The aim is the share of S replaced by Se that brings the lattice parameter c of AlWS4 (Cmmm) to 3.5691 Å, within 0.0200 Å. Calculations with r2SCAN in the unnamed code answer this. Calculations are available only at 0, 25, 50, 75 and 100 %.

The first run, at 100 %, gives 3.6147 Å.
The first run, at the limit of the available settings, gave too high a value. Only the settings on one side are left, and 50 % is tried next: 3.4808 Å.
A linear estimate from the last two runs puts the target at about 83 %. The nearest setting available is 75 %, which gives 3.5288 Å.
No setting meets the tolerance. The target 3.5691 Å lies between the results for the neighbouring settings 75 % and 100 %, and neither is close enough. The closest is 75 %, with 3.5288 Å. Linear interpolation reaches the target at about 87 %.